This page records a search for the strain along [001] under uniaxial stress that gives Fe7Co (C2/m) a volume per atom of 11.75 Å³, within 0.01 Å³. All runs were made with EAM in LAMMPS. The runs are restricted to -1.5, 0, +1.5 and +3 %.

The first run is made at 0 %, and 11.65 Å³ is obtained.

Because stretching a crystal usually gives it more volume, a value that is too low indicates on which side the next setting should lie. The setting +1.5 % was taken and yielded 11.74 Å³.

With this, the target of 11.75 Å³ is met within the tolerance, and the search is ended.